Candidates are drawn from 12 crystals of three elements, and for each in turn the Debye temperature is calculated with PBEsol in VASP. The aim is a value of 917.4 K, within 30.0 K. Each candidate's mean atomic mass, known beforehand, is given in the table below.

```json
[
  {"candidate": "ZrMoSi (Pnma)", "mean atomic mass (u)": 72},
  {"candidate": "Sr3SnO (Pm-3m)", "mean atomic mass (u)": 80},
  {"candidate": "ZnHgSe2 (P-4m2)", "mean atomic mass (u)": 106},
  {"candidate": "MoSiC2 (P6_3mc)", "mean atomic mass (u)": 37},
  {"candidate": "Al4InN5 (R-3m)", "mean atomic mass (u)": 29},
  {"candidate": "B2PN (Cm)", "mean atomic mass (u)": 17},
  {"candidate": "Li2HI (P4/mmm)", "mean atomic mass (u)": 35},
  {"candidate": "Zr4TaC5 (I4/mmm)", "mean atomic mass (u)": 61},
  {"candidate": "Ti2CN4 (P-3m1)", "mean atomic mass (u)": 23},
  {"candidate": "Co2NiRh (Pmm2)", "mean atomic mass (u)": 70},
  {"candidate": "Sr3PN (Pm-3m)", "mean atomic mass (u)": 62},
  {"candidate": "Hg4Te3Se (P-43m)", "mean atomic mass (u)": 158}
]
```

Within crystals of three elements, earlier work shows that a lower Debye temperature is mostly found together with a higher mean atomic mass, and candidates are chosen accordingly.

The first calculation, for ZnHgSe2, yields 191.6 K.

With the result below the target, B2PN follows, having a mean atomic mass of 17 u, which is lower. Its result is 1258.2 K.

From the last two results, a linear estimate suggests a mean atomic mass of about 45 u. The remaining candidate nearest to this is MoSiC2 (37 u), giving 645.1 K.

Linear estimation from the last two results points to a mean atomic mass near 28 u. Al4InN5, whose mean atomic mass is 29 u, is the closest left, and it gives 910.2 K.

The result falls within the tolerance of the target, so this is the crystal being sought.